Which of 13 crystals of three elements had a volume per atom of 18.1 Å³, within 0.6 Å³? The volume per atom was calculated for one candidate at a time with r2SCAN in VASP 6.6.1. The table gives the mean atomic mass of each candidate, known in advance.

```
candidate                  mean atomic mass (u)
Cs2MnF6 (Fm-3m)                            48.3
LuVO4 (I4_1/a)                             48.3
AlCuO2 (P3m1)                              30.6
MnAuSi (half-Heusler)                      93.3
Sr2PdSe3 (Immm)                            86.4
In6AsP5 (C222)                             76.6
Zr5AuSn3 (P6_3/mcm)                       112.1
Ge3C2S2 (P3)                               43.7
RuPbO3 (cubic perovskite)                  71.3
Mg2AuGe (F-43m)                            79.6
CdCuSe2 (R3m)                              83.5
VW3N5 (Cm)                                 74.7
GaInN2 (Cm)                                53.1
```

Previous calculations on crystals of three elements had shown a tendency for the volume per atom to be larger when the mean atomic mass was higher. That tendency guided which candidate came next.

The search began with VW3N5, which gave 10.4 Å³. The value was too low, pointing to a higher mean atomic mass. The next candidate, Zr5AuSn3 with 112.1 u, gave 21.8 Å³. Joining the last two results with a straight line suggested a mean atomic mass near 100.0 u. MnAuSi, at 93.3 u, was the nearest remaining choice and gave 17.9 Å³. That was close enough to 18.1 Å³, so this crystal was the one the search had been looking for. It took three runs.